Locating a wanted shear modulus among crystals of three elements

We look for the crystal among 10 crystals of three elements whose shear modulus is 14 GPa, within 2 GPa, and calculate the shear modulus of one candidate at a time with PBE in VASP 6.6.1. Earlier calculations give the mean nearest-neighbour distance of each candidate, as the table below lists.

| candidate | mean nearest-neighbour distance (Å) |
|---|---|
| InTlTe2 (I4/mcm) | 3.06 |
| Ta2VMn (P2/m) | 2.63 |
| Al3GaSb4 (P-43m) | 2.70 |
| ZrAl2Sn (Pmm2) | 2.97 |
| GeSnS2 (Cm) | 2.61 |
| ZrHfO4 (I-4m2) | 2.07 |
| Si4Ge3C (P-43m) | 2.16 |
| ZrHf3N4 (Cmmm) | 2.26 |
| GaInS3 (R32) | 2.51 |
| CaCdF4 (Pmmn) | 2.38 |

The choice follows a trend from earlier results for crystals of three elements: those with a larger mean nearest-neighbour distance mostly have a lower shear modulus. The first candidate is Ta2VMn, and its shear modulus is 74 GPa. Since the value is too high, the search moves to InTlTe2, whose mean nearest-neighbour distance is larger at 3.06 Å. Its result is 11 GPa. From the last two results, a linear estimate places the target at a mean nearest-neighbour distance of about 3.04 Å. We choose ZrAl2Sn, whose mean nearest-neighbour distance of 2.97 Å is nearest, and obtain 44 GPa. The search finds no crystal that meets the target. Its rule and the data collected so far limit the mean nearest-neighbour distance of the wanted crystal to the range from 2.97 Å to 3.06 Å, but the list of untried candidates contains none in that range. InTlTe2 gives the nearest value, 11 GPa.